# A search among crystals that contain barium for a given formation energy

This search looks among 10 crystals that contain barium for one with a formation energy of −0.46 eV/atom, within 0.10 eV/atom. Candidates are calculated one by one with PBE in VASP 6.6.1. Earlier calculations report the volume per atom for all candidates. The values are collected in the following table.

| candidate | structure | volume per atom (Å³) |
|---|---|---|
| BaTiAl2O6 | Imm2 | 11.102 |
| Ba3InCdSb4 | Cm | 36.514 |
| BaIn4Ge3 | P4/mmm | 27.849 |
| BaSrLiReO6 | F-43m | 13.163 |
| BaZrIr6Si4 | P6/mmm | 16.834 |
| Ba2RuSnO6 | Fm-3m | 14.079 |
| Ba4ZrHfTi2O12 | Amm2 | 14.270 |
| Ba3HfSn2O9 | P-3m1 | 14.624 |
| BaGa4Au3 | P4/mmm | 22.336 |
| BaCaTi2O6 | Pmm2 | 13.153 |

We choose candidates using a trend in earlier results for crystals that contain barium. In these, the formation energy is mostly higher when the volume per atom is larger.

BaTiAl2O6 is the first candidate. It gives −2.75 eV/atom.

This is too low, so the next candidate has a larger volume per atom: BaIn4Ge3, with 27.849 Å³. It gives −0.12 eV/atom.

This is too high, so the next candidate has a smaller volume per atom: BaGa4Au3, with 22.336 Å³. It gives −0.47 eV/atom.

The value fits the target within the tolerance. The search ends after three runs.